# Mean nearest-neighbour distance across crystals that contain oxygen: locating a target value

Which of 16 crystals that contain oxygen reaches a mean nearest-neighbour distance of 1.964 Å, to within 0.020 Å? Candidates are calculated in turn with PBE in GPAW.

The table gives the known mean atomic mass of every candidate.

| candidate | structure | mean atomic mass (u) |
|---|---|---|
| TiO2 | P4_2/mnm | 26.62 |
| AlInO3 | R32 | 37.96 |
| In2O3 | Pnma | 55.53 |
| Ta2CO | P-6m2 | 97.48 |
| Ti3GeO8 | Immm | 28.69 |
| BaSrMgTeO6 | F-43m | 47.28 |
| NaLaIrO4 | I4mm | 59.73 |
| WSiGeO6 | P2 | 42.28 |
| Si2Sb2O | I4/mmm | 63.14 |
| TiO2 | C2/m | 26.62 |
| Mg2SiGeO6 | R3 | 24.53 |
| SrSnBi2O6 | R32 | 72.03 |
| MoO2 | rutile | 42.65 |
| CaMoSnO6 | P312 | 38.97 |
| Ca2MgZn3O6 | R3 | 33.05 |
| Sn2CO6 | C222 | 38.38 |

Earlier results show a trend among crystals that contain oxygen: the mean atomic mass and the mean nearest-neighbour distance mostly rise together, so a higher mean atomic mass points to a larger mean nearest-neighbour distance. The candidates are chosen accordingly.

The search opens with BaSrMgTeO6, at 2.146 Å.

This is too high, so a crystal with a lower mean atomic mass is next: TiO2 (P4_2/mnm), with 26.62 u. It gives 1.962 Å.

This is the crystal that matches 1.964 Å, found after two runs.